To find an effective electron mass of 0.16 mₑ within 0.02 mₑ among 9 crystals that contain nitrogen, the candidates are calculated one by one with PBE+D3(BJ) in CP2K 2026.2. The structures were taken from an earlier relaxation with PBEsol. For each candidate, the band gap is known from earlier calculations and is given below.

| candidate | structure | band gap (eV) |
|---|---|---|
| Si2GeN4 | Cc | 3.5 |
| Li3N | P6_3/mmc | 1.3 |
| AlN | wurtzite | 4.2 |
| Li2Mg2PN | R3m | 0.5 |
| Si5GeN8 | Cc | 4.3 |
| SiGeSnN4 | Cm | 1.3 |
| Sr2ZnN2 | I4/mmm | 0.8 |
| Mg3SiGe2N6 | P31c | 0.5 |
| CsSeCN | Pnma | 3.8 |

The choice of candidates is guided by earlier results for crystals that contain nitrogen, in which a larger band gap mostly coincides with a larger effective electron mass. First, AlN is calculated, giving an effective electron mass of 0.30 mₑ. This result is too high, so the next candidate has a smaller band gap: Si2GeN4, with 3.5 eV. It gives 0.49 mₑ. Against the rule of thumb, the result for Si2GeN4 lies further from the target. The band gap alone does not determine the outcome, so the search proceeds. Because the result is too high, Sr2ZnN2 is calculated next. Its band gap of 0.8 eV is smaller, and it yields 0.34 mₑ. To bring the value down, the next candidate is Li2Mg2PN, with a smaller band gap of 0.5 eV. Its result is 0.17 mₑ. The crystal therefore meets the requirement, and no further candidate is examined.